**Looking through crystals with the Heusler structure that contain silicon for the right density**

My goal was to find, among 12 crystals with the Heusler structure that contain silicon, one whose density comes to 6.91 g/cm³ within 0.09 g/cm³. I ran r2SCAN calculations in the unnamed code for one candidate at a time. Here are the candidates with their mean atomic mass, which I had beforehand:

<table>
<tr><th>candidate</th><th>mean atomic mass (u)</th></tr>
<tr><td>ZnNi2Si</td><td>52.71</td></tr>
<tr><td>TiRu2Si</td><td>69.52</td></tr>
<tr><td>LiIr2Si</td><td>104.87</td></tr>
<tr><td>LiCo2Si</td><td>38.22</td></tr>
<tr><td>TiFe2Si</td><td>46.91</td></tr>
<tr><td>MnFe2Si</td><td>48.68</td></tr>
<tr><td>CrCo2Si</td><td>49.49</td></tr>
<tr><td>VCo2Si</td><td>49.22</td></tr>
<tr><td>LiPd2Si</td><td>61.97</td></tr>
<tr><td>MgCo2Si</td><td>42.56</td></tr>
<tr><td>FeCo2Si</td><td>50.45</td></tr>
<tr><td>MnCo2Si</td><td>50.22</td></tr>
</table>

Earlier results for crystals with the Heusler structure that contain silicon show that those with a higher mean atomic mass mostly have a higher density, so I used that to guide my choice.

1. The first crystal I calculated was CrCo2Si, which gave 7.53 g/cm³.
2. That was too high. I tried TiFe2Si next, with a mean atomic mass of 46.91 u, which is lower, and found 6.93 g/cm³.

That makes this the crystal I was after, matching 6.91 g/cm³ closely enough.